### Which of the crystals that contain hafnium came closest to the wanted phonon-limited resistivity at 300 K

Which of 11 crystals that contain hafnium had a phonon-limited resistivity at 300 K of 45 μΩ cm, within 1 μΩ cm? To find out, we calculated the phonon-limited resistivity at 300 K of one candidate at a time, using r2SCAN in the unnamed plane-wave code. Before starting, we collected the Drude plasma energy of every candidate from earlier calculations, as shown in the following table.

| candidate | structure | Drude plasma energy (eV) |
|---|---|---|
| HfTa2C3 | P-3m1 | 6.2 |
| ZrHfCN | P3m1 | 4.5 |
| ScHf5 | P-62m | 3.4 |
| ZrHf2C3 | I4/mmm | 3.3 |
| HfWSi | Ima2 | 2.8 |
| HfTaCN | P3m1 | 3.6 |
| ScHfSb | P4/nmm | 3.4 |
| HfTiSi3Ge | C2 | 5.5 |
| ScHfAl | P4/nmm | 2.8 |
| HfCo2Si2 | I4/mmm | 4.5 |
| Zr3Hf | Cu3Au type | 6.1 |

We used a trend seen in earlier results for crystals that contain hafnium: those with a higher Drude plasma energy mostly had a lower phonon-limited resistivity at 300 K. This guided which candidate we picked.

We started with HfCo2Si2. Its phonon-limited resistivity at 300 K was 12 μΩ cm. We were below the target. Following the rule of thumb, we tried HfWSi, whose Drude plasma energy of 2.8 eV is lower. The result was 45 μΩ cm. This was the crystal we had been looking for, so the search stopped here.